### Screening crystals of four elements by volume per atom

Among 11 crystals of four elements, the aim was a volume per atom of 16.7 Å³ to within 0.4 Å³. Each candidate was calculated in turn with r2SCAN+rVV10 in VASP 6.6.1.

The table gives the mean atomic mass of each candidate, known in advance.

```
candidate    structure  mean atomic mass (u)
Si4Ge3Pb2C3       P3m1                 65.06
GaIn4As3P2        Imm2                 81.57
AlBBiAs           P3m1                 80.42
GeBiSbTe4         C2/m                130.54
MoSnSeS3            Pm                 64.97
SrSc2B2O7          R32                 25.93
MgCdHgSe3         P3m1                 95.70
NbWTe2S2         P-6m2                 99.34
GaIn7WSe7         P3m1                100.63
TaSnPbC           P3m1                129.72
ZnCdC2S6           R-3                 39.42
```

In earlier results for crystals of four elements, the volume per atom was mostly larger when the mean atomic mass was higher. The candidates were chosen with this in mind.

1. The volume per atom of MoSnSeS3, the first candidate, was 22.0 Å³.
2. Too high: the next choice was SrSc2B2O7, whose mean atomic mass was lower at 25.93 u. The result was 16.5 Å³.

This crystal was the one sought, which ended the search.